Which of 13 crystals that contain molybdenum has a density of states near the Fermi level of 0.51 states/eV per atom, within 0.03 states/eV per atom? We calculate the density of states near the Fermi level for one candidate at a time, with LDA in GPAW.

The table below shows the mean nearest-neighbour distance for each candidate, taken from earlier calculations.

```
candidate  structure  mean nearest-neighbour distance (Å)
WMo2       CdI2 type                               2.6967
TaWMo2       Heusler                               2.7222
HfNb2MoC4       C2/m                               2.1860
TiMoSi2         Pmmm                               2.5324
RuMoSi3Ge       P4mm                               2.5103
AlGaMo6         Pm-3                               2.5119
W2Mo          I4/mmm                               2.7047
MoSiC2          P3m1                               1.9136
NbWMo2          P2/m                               2.7118
TaNbMo2         Cmmm                               2.7227
TiTaMo2      Heusler                               2.7156
RuMo       CsCl type                               2.6444
RuMo         WC type                               2.6873
```

Among crystals that contain molybdenum, a larger mean nearest-neighbour distance mostly goes with a higher density of states near the Fermi level, as earlier results show. This guides our next pick.

RuMo (WC type) goes first. It gives 0.89 states/eV per atom. The result lies above the target. The next candidate needs a smaller mean nearest-neighbour distance. We take RuMoSi3Ge (2.5103 Å) and get 0.46 states/eV per atom. The last two results give a linear estimate: a mean nearest-neighbour distance of about 2.5309 Å. We take TiMoSi2, at 2.5324 Å, as the nearest remaining candidate. It gives 0.52 states/eV per atom. The answer is TiMoSi2. It gives 0.52 states/eV per atom, after three runs in total.